### Searching crystals of space group P-4m2 that contain chlorine for a target maximum zone-centre phonon frequency without LO shift

Using UPET 0.3.1 with PET-OMat-S, we go through 12 crystals of space group P-4m2 that contain chlorine, one at a time, to find a maximum zone-centre phonon frequency without LO shift of 368.8 cm⁻¹ within 10.0 cm⁻¹.

Earlier calculations give the volume per atom of each candidate, listed below.

| candidate | volume per atom (Å³) |
|---|---|
| Mg2PCl | 28.082 |
| Pt2NCl | 15.769 |
| Ni2PCl | 15.701 |
| Cs2Pb2Br3Cl3 | 40.613 |
| Fe2PCl | 15.175 |
| Cs2Sn2Br3Cl3 | 38.556 |
| Rb2Cd2I3Cl3 | 36.724 |
| Cs2Ge2Br3Cl3 | 33.101 |
| Tl2Cd2I3Cl3 | 38.693 |
| K2Cd2I3Cl3 | 39.092 |
| Co2PCl | 14.745 |
| Sn2NCl | 22.195 |

Earlier results for crystals of space group P-4m2 that contain chlorine show that those with a larger volume per atom mostly have a lower maximum zone-centre phonon frequency without LO shift. We use this to guide the choice. We start with Cs2Sn2Br3Cl3, whose maximum zone-centre phonon frequency without LO shift comes out as 183.3 cm⁻¹. Since the result is below the target, we pick a crystal with a smaller volume per atom, namely Mg2PCl (28.082 Å³). It gives 371.0 cm⁻¹. That matches the target of 368.8 cm⁻¹, so this is the crystal we were looking for, found after two runs.